## Locating a chosen electron affinity among films that contain gallium

The search concerns 12 films that contain gallium, and the goal is an electron affinity of 4.1 eV, within 0.1 eV. With LDA in Quantum ESPRESSO, the candidates are calculated one at a time.

For every candidate the band gap is already known from earlier calculations. The table below collects these values.

| candidate | crystal structure | film | band gap (eV) |
|---|---|---|---|
| Ga4SbAsP2(11-20) | – | 8 Å, As at the surface | 0.884 |
| Al2Ga3P5(010) | Cm | 5.7 Å | 0.324 |
| Ga3AsP2(100) | I-4m2 | 3.9 Å | 1.643 |
| Al2Ga3N5(110) | – | 8 Å, Al at the surface | 1.646 |
| GaCuO2(10-10) | P6_3/mmc | 5.1 Å | 0.864 |
| GaAgO2(11-20) | P3m1 | 4.6 Å | 1.084 |
| GaCuSe2(110) | I-42d | 3.9 Å | 1.845 |
| GaP(10-10) | wurtzite | 13.2 Å | 1.164 |
| GaAl3As4(11-20) | R3m | 10.0 Å | 0.676 |
| Al2Ga2In2As5P(11-20) | – | 8 Å, P at the surface | 1.043 |
| Ga3SbAs2(10-10) | – | 10 Å, Sb at the surface | 0.156 |
| AlGa4As3P2(11-20) | R3m | 5.9 Å | 0.192 |

Among films that contain gallium, a larger band gap has mostly gone together with a smaller electron affinity in earlier results, and the search makes use of this. We begin with Ga4SbAsP2(11-20), which gives 4.3 eV. Being too high, the value points to a larger band gap. Accordingly, Al2Ga2In2As5P(11-20) (1.043 eV) is calculated next, giving 4.3 eV. The result lies above the target. The next candidate therefore has a larger band gap, namely GaP(10-10) at 1.164 eV, and gives 4.2 eV. The crystal sought is therefore this one, found within the tolerance of the target after three runs.